Calculations with PBE in SIESTA 5.4.2 were used to find which of 12 crystals that contain aluminium has an effective hole mass of 1.909 mₑ, within 0.100 mₑ. We calculated one candidate at a time. The crystal structures had been relaxed beforehand with a different method, PBEsol. The following table reports, for each candidate, the band gap obtained in earlier calculations.

```
candidate            band gap (eV)
Al6Sb5As (Pm)                 0.80
ScAl2GaN4 (P4mm)              0.73
Al7GaAs6P2 (Imm2)             1.29
YAlInN3 (C2/m)                1.55
Sc2AlInN4 (R-3m)              1.35
Sc6AlIn3N10 (Pm)              1.14
Ba2VAlO6 (Pmm2)               0.52
Al2Ga2GeO8 (C2/m)             2.96
La2YAlO6 (P3m1)               2.75
AlAgW2O8 (C2/c)               1.76
Al8AsP7 (Cm)                  0.60
Al2GaInSbAs3 (P2_1)           0.77
```

Earlier results for crystals that contain aluminium show that those with a larger band gap mostly have a larger effective hole mass. This trend guides the choice of candidates. We started with Al6Sb5As, which gave 0.189 mₑ. Since the value was below the target, we chose a crystal with a larger band gap. The choice was AlAgW2O8, at 1.76 eV, which gave 1.848 mₑ. It is therefore the crystal that was looked for. The search required two runs.